The question is which of 12 films with (001) faces reaches an electron affinity of 3.3 eV, within 0.2 eV. Each candidate is calculated in turn, with PBEsol in VASP.

The band gap of every candidate is known from earlier calculations:

| candidate | crystal structure | film | band gap (eV) |
|---|---|---|---|
| Ta2ZnO6(001) | P4_2/mnm | 4.6 Å | 0.6 |
| ZnP2(001) | – | 14 Å, P at the surface | 1.5 |
| RhSbS(001) | P2_13 | 12.0 Å | 0.3 |
| ZrO2(001) | I4_1/amd | 13.3 Å | 3.1 |
| Zn3SbP5(001) | – | 14 Å, Sb at the surface | 1.2 |
| AgCl(001) | rock salt | 21.8 Å | 0.8 |
| SiGe(001) | C2/c | 5.6 Å, H-capped | 2.1 |
| Sb3N5(001) | Cmcm | 15.6 Å | 0.2 |
| ZnSnO3(001) | C2/m | 17.7 Å | 1.3 |
| Ba2SnO4(001) | I4/mmm | 13.3 Å | 2.5 |
| AlN(001) | rock salt | 8.1 Å | 3.4 |
| NaBiF6(001) | Fm-3m | 4.3 Å | 3.2 |

Among films with (001) faces, a larger band gap mostly goes with a smaller electron affinity, according to earlier results. We use this to choose the next candidate.

1. Start with ZnP2(001). The run gives 3.6 eV.
2. Too high. So the next candidate has a larger band gap. This is SiGe(001), at 2.1 eV. Result: 3.2 eV.

The result is within the tolerance. This crystal is the answer. The search took two runs.